What biaxial strain in the (001) plane puts the mean nearest-neighbour distance of HfWTe8 (P422) at 2.8606 Å? Within 0.0005 Å is good enough. We try settings one by one with MACE-MPA-0 in MACE. The choices are -2.25, -1.5, -0.75 and 0 %. Those are the only settings we can run.

Let's begin at -1.5 %. We get 2.8539 Å.
Our value is too low. Because stretching a crystal usually moves its atoms apart, the next step is -0.75 %. It gives 2.8573 Å.
Put a straight line through those two points. The target sits at roughly -0.02 %. We run 0 %, the nearest setting, and get 2.8605 Å.
That is inside the tolerance. We end the search after three runs.